**Matching a target elastic constant C33 within crystals that contain tungsten**

Which of 12 crystals that contain tungsten has an elastic constant C33 of 555.35 GPa, within 20.00 GPa? I calculate the elastic constant C33 one candidate at a time with LDA in GPAW. Earlier calculations supply the following mean nearest-neighbour distances for the candidates.

| candidate | mean nearest-neighbour distance (Å) |
|---|---|
| WMoTe4 (P-6m2) | 2.69 |
| WS2 (P6_3/mmc) | 2.38 |
| WAs (I4_1md) | 2.53 |
| W2Mo (I4/mmm) | 2.70 |
| TaW2 (I4/mmm) | 2.72 |
| WSe2 (P6_3/mmc) | 2.51 |
| WB2 (P6/mmm) | 1.95 |
| NbW3 (P4/mmm) | 2.73 |
| WMoS4 (P-6m2) | 2.38 |
| WSiGe (I4mm) | 2.61 |
| WMoSe4 (P-6m2) | 2.50 |
| WMoSe2S2 (P-6m2) | 2.44 |

For crystals that contain tungsten, earlier results show mean nearest-neighbour distance and elastic constant C33 mostly rising together: a larger mean nearest-neighbour distance usually means a higher elastic constant C33. I pick candidates accordingly.

1. My first run is for WSiGe. The elastic constant C33 is 471.42 GPa.
2. Below the target, so the next candidate should have a larger mean nearest-neighbour distance. W2Mo, at 2.70 Å, gives 547.95 GPa.

The result is close enough to 555.35 GPa. I take this crystal as the answer.